For ZnTe (zinc blende), the pressure was sought at which the minimum direct gap equals 1.62 eV to within 0.02 eV, using GPAW with MS2. Only the settings 0, 1.5, 3 and 4.5 GPa can be used for the runs.

Starting at 1.5 GPa gave 1.73 eV. The value exceeds the target, and with a single point the direction of change is unknown. A second calculation at 0 GPa gave 1.61 eV. The target of 1.62 eV is thereby met within the tolerance, and the search was stopped. Interpolation between the runs indicates that exactly 1.62 eV would be reached at about 0.13 GPa.